## La2AuSi3Ge3 (Amm2): pressure needed for a chosen lattice parameter a

This search looks for the pressure that brings the lattice parameter a of La2AuSi3Ge3 (Amm2) to 4.09 Å, within 0.01 Å, using PBEsol in VASP. Possible settings: 0, 1, 2 and 4 GPa only.

At 0 GPa the result is 4.17 Å. Pressure usually shortens the lattice parameters. With the current value too high, that points to 2 GPa, which gives 4.13 Å. By a straight line through the last two points, the target lies at about 4.0 GPa. The run at 4 GPa, the closest setting available, gives 4.10 Å. This is within the tolerance, so the search ends.